Problem: determine the thickness of a film with (110) faces that gives InN (zinc blende) a band gap of 0.39 eV ± 0.04 eV. Method: PBE, as run in VASP. All calculations used structures previously relaxed with r2SCAN. Calculations are available only at the following settings: 3.5, 7.1, 10.6 and 14.1 Å.

We begin at 3.5 Å, which yields 1.16 eV. An extreme setting was used first, and the value it produced is above the target. Because no setting lies further out, the search proceeds inward to 7.1 Å, which gives 0.61 eV. Continuing in the same direction, the next run is at 14.1 Å, giving 0.30 eV. Between 7.1 Å and 14.1 Å the value passes the target. The next run, at 10.6 Å, yields 0.41 eV. This is within the tolerance, so the search ends.

The table below lists all runs described above, in the order in which they were made.

<table>
<tr><th>thickness (Å)</th><th>band gap (eV)</th></tr>
<tr><td>3.5</td><td>1.16</td></tr>
<tr><td>7.1</td><td>0.61</td></tr>
<tr><td>14.1</td><td>0.30</td></tr>
<tr><td>10.6</td><td>0.41</td></tr>
</table>